Of 10 crystals that contain platinum, one with a degree of spin polarisation near the Fermi level of 72 %, within 1 %, is sought. Each candidate is calculated in turn with rev-vdW-DF2 in VASP.

Known in advance, the mean atomic mass of every candidate:

| candidate | structure | mean atomic mass (u) |
|---|---|---|
| VPtSe2S2 | P3m1 | 78.01 |
| FePt3 | Cu3Au type | 160.27 |
| MnPtSb | P4_2/mmc | 123.93 |
| ZrPtMoSe6 | R3 | 95.12 |
| Fe3Ni3Pt2 | P4mm | 91.72 |
| VPtTe2Se2 | P3m1 | 109.86 |
| VPtSe2S2 | P-3m1 | 78.01 |
| VPt2Te3Se3 | P3m1 | 117.87 |
| VPtTe4 | P2/m | 126.07 |
| Cr2PtTe4Se2 | P3m1 | 107.49 |

Trend for crystals that contain platinum from earlier results: higher mean atomic mass, mostly lower degree of spin polarisation near the Fermi level. The candidates are chosen accordingly.

The first candidate is Fe3Ni3Pt2. Its degree of spin polarisation near the Fermi level: 46 %. Too low. Next candidate, lower in mean atomic mass: VPtSe2S2 (P3m1) (78.01 u), with 71 %. The result matches the target 72 %, so this is the crystal looked for. The search stops after two runs.